This section finds, by PBEsol calculations in Quantum ESPRESSO, the biaxial strain in the (001) plane at which the Young's modulus of AlBAs2 (P-4m2) comes within 0.4 GPa of 155.7 GPa. Calculations are available only at -1, 0, +1 and +2 %.

The search begins at 0 % with a result of 153.1 GPa. The value falls short of the target. One run does not show which way to go, so the next is at +2 %, giving 146.5 GPa.

A straight line through the last two results puts the target near -0.8 %. At -1 %, the nearest setting available, the value is 155.4 GPa. This meets the target within the tolerance. No further runs were made.